Finding the pressure that gives HfTi2Pb3O9 (Cmmm) a set mean nearest-neighbour distance

VASP calculations with r2SCAN guide the search. The target is a mean nearest-neighbour distance of 2.094 Å for HfTi2Pb3O9 (Cmmm), within 0.001 Å. We vary the pressure. The runs exist for 0, 2, 4, 6 and 8 GPa, and for no other settings.

The search starts at 0 GPa, with a result of 2.099 Å. Here pressure usually brings the atoms closer together. Our result is too high, so 2 GPa is the sensible next step. It yields 2.094 Å. We are within the tolerance now, and the search stops after two runs.